### Picking out one of the crystals of space group Pnma that contain germanium by its volume per atom

We have 9 crystals of space group Pnma that contain germanium and want one whose volume per atom is 16.915 Å³, plus or minus 0.100 Å³. One candidate at a time, we calculate it with MACE-MPA-0 in MACE 0.3.16. The mean atomic mass of every candidate is known in advance, so here it is.

| candidate | mean atomic mass (u) |
|---|---|
| CoGe | 65.78 |
| IrGe | 132.43 |
| TiGe | 60.25 |
| PdGe | 89.53 |
| RhGe | 87.77 |
| TaGe2 | 108.74 |
| NiGe | 65.66 |
| MgGeO3 | 28.99 |
| TiNiGe | 59.73 |

Among crystals of space group Pnma that contain germanium, a higher mean atomic mass has mostly gone with a larger volume per atom in earlier results, so we can use the mean atomic mass as a guide. First we calculate PdGe. The result is 16.477 Å³. Too low. We go to a higher mean atomic mass and take TaGe2, whose mean atomic mass is 108.74 u. That gives 16.900 Å³. This result falls within the tolerance, which makes this crystal the one being looked for.